A search among crystals of space group P3m1 for a prescribed maximum zone-centre phonon frequency without LO shift

Which of 11 crystals of space group P3m1 has a maximum zone-centre phonon frequency without LO shift of 207.32 cm⁻¹, within 20.00 cm⁻¹? To answer this, the maximum zone-centre phonon frequency without LO shift is calculated candidate by candidate at the PBEsol level using the unnamed plane-wave code. The volume per atom of each candidate, known from earlier calculations, is listed below.

| candidate | volume per atom (Å³) |
|---|---|
| HfTa3Al2C2 | 14.56 |
| Zn2Hg2SeS3 | 22.98 |
| Al3SbAs2 | 24.87 |
| ZrTa3Al2C2 | 14.72 |
| Zn3Hg3Te4Se2 | 29.21 |
| WMoSiGe | 15.07 |
| MoSi2C3 | 11.09 |
| Al5InPN5 | 12.55 |
| AlCuAg | 14.54 |
| TaVGe | 16.04 |
| TiTa3Al2C2 | 13.96 |

In the case of crystals of space group P3m1, earlier work shows that a larger volume per atom is largely associated with a lower maximum zone-centre phonon frequency without LO shift, and the search is steered accordingly. We begin with ZrTa3Al2C2, for which the maximum zone-centre phonon frequency without LO shift is 668.69 cm⁻¹. The result is above the target, so Al3SbAs2, with a larger volume per atom of 24.87 Å³, is calculated next and gives 367.23 cm⁻¹. With the value too high, a larger volume per atom is sought, and Zn3Hg3Te4Se2 (29.21 Å³) is selected. It returns 212.91 cm⁻¹. Agreement with 207.32 cm⁻¹ is achieved within the tolerance, identifying this crystal as the one sought.